Screening crystals with the fluorite structure for one particular Sommerfeld coefficient

Among 8 crystals with the fluorite structure, we look for a Sommerfeld coefficient of 0.73 mJ/(K²·mol of atoms), within 0.10 mJ/(K²·mol of atoms). Calculations with PBEsol+DMFT in w2dynamics handle one candidate at a time. A separate method, r2SCAN, was used to relax the structures first. The calculations assume a paramagnet at 600 K. Each candidate's quasiparticle mass enhancement is already known from past calculations. The table gathers them in one place.

```
candidate  mass enhancement
FeSi2                   1.3
AuPd2                   1.2
RhSn2                   1.0
NiSi2                   1.1
PdSn2                   1.0
NiGe2                   1.1
CoGe2                   1.2
CoSi2                   1.1
```

Among crystals with the fluorite structure, a larger quasiparticle mass enhancement usually goes with a larger Sommerfeld coefficient. The search uses this as a guide.

The first calculation is for CoGe2. It yields 1.18 mJ/(K²·mol of atoms). That is too high, so the next candidate should have a smaller quasiparticle mass enhancement. The choice is NiSi2, whose quasiparticle mass enhancement is 1.1. It gives 0.69 mJ/(K²·mol of atoms). This crystal matches 0.73 mJ/(K²·mol of atoms) closely enough. The search is over.